### Finding the biaxial strain in the (0001) plane that sets the maximum zone-centre phonon frequency without LO shift of Y3C2Br (P-3m1)

We look for the biaxial strain in the (0001) plane at which Y3C2Br (P-3m1) has a maximum zone-centre phonon frequency without LO shift of 560.11 cm⁻¹. A deviation of up to 1.00 cm⁻¹ is accepted. Each run is an LDA calculation with VASP 6.6.1. Runs are only possible at -1.5, -0.75, 0, +0.75 and +1.5 %.

The search begins at +0.75 %, with a result of 541.43 cm⁻¹. The result lies below the target. A second run at +1.5 % should show the direction. It gives 534.02 cm⁻¹. Wrong direction. A run at 0 %, on the other side, gives 548.15 cm⁻¹. A straight line through the last two points hits the target near −1.27 %. Running at −1.5 %, the closest setting, gives 560.33 cm⁻¹. This value is close enough to the target of 560.11 cm⁻¹. The search took four runs.

This table gathers all runs described so far. Each row is one run, in order.

```
strain (%)  max. phonon at Γ, no LO shift (cm⁻¹)
0.75                                      541.43
1.5                                       534.02
0                                         548.15
−1.5                                      560.33
```